Finding the pressure that gives Ni2Pd7Sn2Sb (P-3m1) a chosen density

For Ni2Pd7Sn2Sb (P-3m1), the question is at which pressure the density reaches 11.412 g/cm³, within 0.040 g/cm³. Calculations with PET-MAD-S 1.6 in UPET answer it one run at a time. The calculations can only be carried out at a fixed set of settings, namely 0, 4, 8 and 12 GPa.

We begin at 0 GPa, which gives 10.910 g/cm³.
It is known that pressure raises the density. Because the result obtained so far is too low, the next run uses 8 GPa, and it yields 11.438 g/cm³.
With this, the target of 11.412 g/cm³ is met within the tolerance, and no further runs are needed.
The runs also allow an interpolated estimate: exactly 11.412 g/cm³ at about 7.61 GPa.